For RbCl (rock salt), the pressure is to be found at which the volume per atom equals 34.4 Å³ to within 0.2 Å³. The question is answered by calculations with PBE, using Quantum ESPRESSO. No settings other than 0, 0.5, 1 and 1.5 GPa were considered in the calculations.

The search is started at 0 GPa, where 37.4 Å³ is obtained.

The next run used 0.5 GPa, which gave 36.2 Å³. This setting was chosen on the side indicated by physics, since pressure lowers the volume per atom and the preceding value was too high.

The last step did not go far enough, although in the right direction. The next run is made at 1 GPa, yielding 35.3 Å³.

By a linear estimate from the last two runs, the target lies at about 1.50 GPa. The run is made at the nearest available setting, 1.5 GPa, and gives 34.4 Å³.

The deviation from the target is within the tolerance. The search was therefore closed.